# Finding the right strain along [100] under uniaxial stress for a chosen transverse strain in CoCuH4O4 (P-1)

We want the strain along [100] under uniaxial stress at which CoCuH4O4 (P-1) has a transverse strain of 0.3 %, to within 0.1 %, and we find it with rVV10 calculations in the unnamed plane-wave code. The possible settings are -1.6, -0.8, +0.8 and +1.6 %. Runs at other values are not an option.

A first calculation at −1.6 % yields 0.6 %. With the current value too high, we can use a simple physical fact. A crystal that is stretched in one direction usually shrinks across it. Following this, the search moves to −0.8 % and obtains 0.3 %. This is close enough to the target of 0.3 %, and the search stops.